Calculations with r2SCAN in VASP are run on one candidate at a time to find which of 8 crystals of space group Fmm2 has a minimum direct gap of 6.1 eV, within 0.2 eV. Structures come from an earlier relaxation with PBE. Each candidate's mean atomic mass is known in advance:

```json
[
  {"candidate": "K2SnI3Br3", "mean atomic mass (u)": 91},
  {"candidate": "Cs2Au2Br5F", "mean atomic mass (u)": 108},
  {"candidate": "Cs2SnI3Br3", "mean atomic mass (u)": 112},
  {"candidate": "Cs2Au2IBr5", "mean atomic mass (u)": 119},
  {"candidate": "Si3CO8", "mean atomic mass (u)": 19},
  {"candidate": "Rb2SnI3Br3", "mean atomic mass (u)": 101},
  {"candidate": "ZrSi3O8", "mean atomic mass (u)": 25},
  {"candidate": "Na2SnI3Br3", "mean atomic mass (u)": 87}
]
```

For crystals of space group Fmm2, earlier data link a higher mean atomic mass to a smaller minimum direct gap in most cases, and this steers the selection. First comes Cs2Au2IBr5. Its minimum direct gap is 0.7 eV. That is too low. The next candidate has a lower mean atomic mass: ZrSi3O8 (25 u), which gives 5.4 eV. Too low, so the search moves to a lower mean atomic mass and takes Si3CO8, with 19 u. The result is 6.0 eV. This crystal is the one sought, and the search ends.